The question is which of 16 crystals of four elements reaches an effective hole mass of 2.20 mₑ, within 0.10 mₑ. Each candidate is calculated in turn, with WC in GPAW. The structures used here come from a relaxation with PBE. That step came first.

The band gap of every candidate is known from earlier calculations:

| candidate | structure | band gap (eV) |
|---|---|---|
| HfAl2GeO6 | P4/mmm | 2.0 |
| AlGaAg2Te4 | I-4 | 0.5 |
| KSbN2O8 | R-3 | 2.1 |
| Ga6BiPO14 | R3m | 0.9 |
| AlGaIn6P8 | P1 | 0.7 |
| Mg2SiGeO6 | R3 | 4.3 |
| AlGaSbP | I2_12_12_1 | 0.3 |
| Sc2AlGaN4 | Cm | 1.0 |
| YGa2InN4 | Cm | 0.6 |
| YGa2B3N6 | P3m1 | 0.9 |
| LiAgI2O6 | P3 | 2.0 |
| HgSbAsO6 | P312 | 0.5 |
| CuAgHgI4 | P222 | 0.6 |
| AlGaBAs3 | C222_1 | 1.0 |
| AlGaBP3 | C222_1 | 1.1 |
| LaLuAl2O6 | I-42m | 3.8 |

For crystals of four elements, earlier results link band gap and effective hole mass. A larger band gap mostly comes with a larger effective hole mass. The choice below follows this.

1. HgSbAsO6 is calculated first. The effective hole mass is 1.00 mₑ.
2. This is too low. The next choice is HfAl2GeO6, whose band gap is larger, at 2.0 eV. It gives 2.17 mₑ.

This crystal is the one sought. The search ends.